Which of 14 crystals of space group C2 has a band gap of 7.356 eV, within 0.200 eV? We calculate the band gap with G0W0@PBE in VASP 6.6.1, one candidate at a time. The crystal structures used here had been relaxed beforehand with PBE.

The table gives the known mean atomic mass of every candidate.

\begin{tabular}{lr}
\hline
candidate & mean atomic mass (u) \\
\hline
ZrSi2O6 & 27.0 \\
TiWBi2O8 & 64.8 \\
LiAlAs2O7 & 26.9 \\
CdSi2SnO7 & 36.3 \\
Zr2GeO6 & 39.0 \\
LiTaNbAgO6 & 48.5 \\
ScInSi2O7 & 29.8 \\
CdGe2SnO7 & 44.4 \\
HfSi2O6 & 36.7 \\
GePb2O6 & 64.8 \\
ZrSnSe2S2 & 72.0 \\
TeSe5 & 87.1 \\
ScGaSi2O7 & 25.7 \\
TiSi2O6 & 22.2 \\
\hline
\end{tabular}

For crystals of space group C2, earlier results suggest that the band gap is mostly smaller where the mean atomic mass is higher. We use this as a guide. We start with Zr2GeO6, which gives 6.462 eV. This is too low, so we move to a crystal with a lower mean atomic mass: ZrSi2O6, with 27.0 u. It gives 7.398 eV. This crystal meets the target within the tolerance, and no further candidates need to be checked.